Search over strain along [0001] under uniaxial stress for a given volume per atom of InAu4Bi (R3)

The question addressed here is at which strain along [0001] under uniaxial stress the volume per atom of InAu4Bi (R3) comes to 21.08 Å³, allowing a deviation of 0.01 Å³. Calculations with PET-MAD-S 1.6, run in UPET 0.3.1, are used to answer it. Runs can be carried out at -3, -1.5, 0, +1.5 and +3 % and at no other settings.

The search begins at 0 %, where the result is 20.91 Å³. The result up to here was too low. Given that stretching a crystal usually gives it more volume, the appropriate next setting was +1.5 %, and it gave 20.99 Å³.

From a straight line through the previous two points, the target should lie at about +3.2 %. The run at +3 %, the closest setting available, returns 21.08 Å³. This is within the tolerance of the target, so the search ended here after three runs.

Each run mentioned in this section appears in the table below, arranged in the order of execution.

```
strain (%)  volume per atom (Å³)
0                          20.91
1.5                        20.99
3                          21.08
```